Selection from crystals of space group Pmm2 that contain phosphorus by Debye temperature

Calculations with PBEsol in VASP are made one candidate at a time to find which of 12 crystals of space group Pmm2 that contain phosphorus has a Debye temperature of 309.91 K, within 10.00 K. The table below gives the known mean atomic mass of each candidate.

```
candidate,mean atomic mass (u)
Al4SbAsP2,46
AlInSbP,74
Al3BAsP3,32
In4SbP2N,82
Al6Sb3AsP2,55
In4SbAsP2,90
Al4Sb3P,63
GaInAsP,73
InBAsP,58
B4SbAsP2,38
AlGaSbP,62
Ga4SbAsP2,67
```

As a guide, earlier data on crystals of space group Pmm2 that contain phosphorus show that the Debye temperature is mostly lower for those whose mean atomic mass is higher.

First, B4SbAsP2 is calculated. Its Debye temperature is 716.72 K.

This is above the target, so the next candidate has a higher mean atomic mass: In4SbAsP2, with a mean atomic mass of 90 u. It gives 244.88 K.

A linear estimate based on the last two results points to a mean atomic mass of about 83 u, and In4SbP2N, the nearest remaining candidate at 82 u, yields 256.55 K.

From a straight line through the last two results, the target corresponds to a mean atomic mass of about 45 u. The nearest candidate left is Al4SbAsP2, with 46 u. It gives 399.76 K.

Linear estimation from the last two results places the target near a mean atomic mass of 69 u. The closest remaining candidate is Ga4SbAsP2, at 67 u, which gives 346.66 K.

Since the value exceeds the target, a crystal with a higher mean atomic mass is chosen next. This is GaInAsP, at 73 u, which gives 309.32 K.

This lies inside the tolerance, which identifies this crystal as the one sought.